The goal is a shear modulus of 23.6 GPa, to within 0.8 GPa, among 12 crystals that contain lithium. Candidates are calculated one after another with PET-MAD-S 1.6 in UPET 0.3.1. The candidates and their volumes per atom, as obtained in earlier calculations:

| candidate | structure | volume per atom (Å³) |
|---|---|---|
| Na3LiAgBr2Cl3 | Imm2 | 22.5 |
| SrLi4Se2Cl2 | P4/mmm | 24.0 |
| Li2In2Ag | R3m | 18.9 |
| LiSb | P4/mmm | 21.6 |
| LiBiBr6 | R-3 | 30.0 |
| LiMgC12 | P6/mmm | 8.6 |
| Li3SbTe4 | Cmmm | 25.6 |
| Li4CdP2 | R-3m | 19.2 |
| Li6MgI8 | Fm-3m | 28.7 |
| NaLiBr2 | P4/mmm | 23.7 |
| BaLi4P2 | I4_1/amd | 25.2 |
| SrLiN | P4_2/mmc | 18.0 |

In earlier results for crystals that contain lithium, volumes per atom and shear moduli mostly move in opposite directions: a larger volume per atom, a lower shear modulus. The selection follows this trend.

The first candidate is Li3SbTe4, with a shear modulus of 19.8 GPa. Too low, so next comes a crystal with a smaller volume per atom: BaLi4P2, at 25.2 Å³. It gives 12.3 GPa. The result for BaLi4P2 moved away from the target, against the rule of thumb, so the volume per atom is not all that matters. Since that is too low, Na3LiAgBr2Cl3, with a smaller volume per atom of 22.5 Å³, is next. Result: 14.5 GPa. Since that is too low, Li4CdP2, with a smaller volume per atom of 19.2 Å³, is next. Result: 23.6 GPa. This crystal matches the target value 23.6 GPa, so the search stops after four runs.